The strain along [0001] under uniaxial stress is varied until the volume per atom of GaAlSb2 (R3m), calculated with LDA in CP2K 2026.2, lies within 0.02 Å³ of 27.86 Å³. Calculations are available only at -2.25, -1.5, -0.75 and 0 %.

At 0 %, the first run gives 28.09 Å³. −0.75 % comes next and gives 27.97 Å³. It was chosen because the value so far is too high and stretching a crystal usually gives it more volume. A straight line through the last two runs reaches the target at about −1.44 %. The nearest available setting, −1.5 %, gives 27.85 Å³. This is within the tolerance, so the search ends after three runs.